The task is to find, among 9 crystals that contain strontium, a crystal with a formation energy of -2.035 eV/atom within 0.050 eV/atom. We calculate one candidate after another with PBE, using SIESTA 5.4.2. The table below lists the volume per atom for each candidate, taken from earlier calculations.

\begin{tabular}{lrr}
\hline
candidate & structure & volume per atom (Å³) \\
\hline
SrCaTeS & R3m & 30.3 \\
SrSnO3 & I4/mcm & 14.0 \\
Ba2SrNb3O9 & P-3m1 & 13.8 \\
Sr2CuS3 & P-6 & 31.0 \\
BaSrTi2O6 & Fm-3m & 12.7 \\
Sr2MgBiO6 & Fm-3m & 14.4 \\
SrLa4PbO8 & Amm2 & 18.1 \\
SrCaTiNbO6 & Pmmm & 12.6 \\
BaSrF4 & Fd-3m & 18.5 \\
\hline
\end{tabular}

The choice follows a trend from earlier results. In crystals that contain strontium, the formation energy is mostly higher when the volume per atom is larger.

The search opens with BaSrTi2O6, which gives -3.265 eV/atom. Because the result is too low, we move to a larger volume per atom and choose SrLa4PbO8 (18.1 Å³). Its result is -2.972 eV/atom. Since the last value is too low, the next candidate is SrCaTeS, with a larger volume per atom of 30.3 Å³. We obtain -2.001 eV/atom. The search stops here, after three runs, because this crystal meets the target closely enough.